I now ask what biaxial strain in the (010) plane brings the in-plane stress of TiO2 (Pbcn) to −2.4 GPa, allowing a tolerance of 0.4 GPa. To find out, I carried out a series of PET-MAD-S 1.6+D3(BJ) calculations in UPET 0.3.1. Calculations are available only at the following settings: -1, -0.5, +0.5 and +1 %.

The first run, at −0.5 %, gives −1.7 GPa.

It is known that more stretching needs more tensile stress. With the current value too high, this points me towards −1 %, where the result is −3.5 GPa. I have to conclude that none of the available settings is within the tolerance. The results for the neighbours −1 % and −0.5 % bracket the target of −2.4 GPa. Of these, −0.5 % comes closest, giving −1.7 GPa. A straight line through the two results would meet the target at roughly −0.69 %.